We ask at which biaxial strain in the (001) plane the density of AlInP2 (P-4m2) reaches 3.510 g/cm³, within 0.004 g/cm³, and answer with PW91 calculations in SIESTA. We restrict the search to -0.8, 0, +0.8 and +1.6 %, since these are the only settings at which a run is possible.

We begin at −0.8 %, which gives 3.591 g/cm³. So far the result is too high. We know that stretching a crystal usually lowers its density. This points us to 0 %, and the run there gives 3.563 g/cm³.

A straight line through the last two runs reaches the target at about +1.51 %. The nearest available setting is +1.6 %, which gives 3.511 g/cm³. With this value inside the tolerance, the search is complete after three runs.